Which strain along [001] under uniaxial stress brings the transverse strain of TaVMoO8 (Cm) to 0.26 %? We accept results within 0.04 %. Each run is done with the unnamed code at the PBEsol level. The list of possible settings is fixed: -2, -1, +1 and +2 %. Runs at other settings are not possible.

At -2 %, the first calculation gives 0.50 %.

The last result is too high. The relevant physics is that a crystal that is stretched in one direction usually shrinks across it. -1 % lies on the side this suggests. Its result is 0.24 %.

That is within the tolerance of the target. The search ends here.